Adjusting the share of Ti replaced by Zr to reach a target mean nearest-neighbour distance in TiO (P-62m)

At which share of Ti replaced by Zr does the mean nearest-neighbour distance of TiO (P-62m) come to 2.1551 Å, within 0.0070 Å? This is found out here by a series of calculations with PBEsol, carried out in the unnamed plane-wave code. For this question, the settings at which runs can be carried out are 0, 16.7, 50, 83.3 and 100 %, and no others.

The search is started at 50 %, where 2.0893 Å is obtained. This value is too low. From a single run it cannot be told in which direction to go, so a second run is made at 0 %. It gives 1.9986 Å. The next setting is found with a straight line through the last two runs, which meets the target at about 86 %. At 83.3 %, the nearest setting available, a value of 2.1545 Å is obtained. This is within the tolerance, so the search is complete.